## Candidates for a given ionisation energy among sheets that contain hafnium

It is to be found which of 14 sheets that contain hafnium reaches an ionisation energy of 6.945 eV to within 0.050 eV. For this, r2SCAN+rVV10 calculations in VASP 6.6.1 are run on one candidate at a time. The structures used here had been relaxed beforehand with r2SCAN+D3(BJ). Values of band gap from earlier calculations are given below for each candidate.

| candidate | form | band gap (eV) |
|---|---|---|
| ZrHfSe3S | single layer | 0.86 |
| ZrHfS4 | 2 layers | 1.48 |
| ZrHfSe4 | 2 layers | 0.79 |
| ZrHf2TiS8 | 3 layers | 0.90 |
| Hf2Sn2Se5S3 | single layer | 1.21 |
| Zr2HfTiSe8 | single layer | 0.43 |
| Zr2HfSnS8 | 2 layers | 1.24 |
| Hf2Se3S | single layer | 1.00 |
| HfSnSe2S2 | 2 layers | 0.15 |
| Hf2TiSe6 | single layer | 0.34 |
| HfSnS4 | 2 layers | 0.62 |
| HfTeSe | single layer | 0.22 |
| ZrHf4Se10 | 2 layers | 0.82 |
| HfSe2 | 3 layers | 0.86 |

For sheets that contain hafnium, it is known from earlier results that a larger band gap mostly goes with a higher ionisation energy. Candidates are chosen with this in mind. A first calculation was made for HfSnSe2S2, giving 6.439 eV. To bring the result up, a candidate with a larger band gap is needed. The next calculation is for HfSnS4, with a band gap of 0.62 eV, and gives 6.923 eV. This crystal is therefore taken to be the one sought, and the search is concluded after two runs.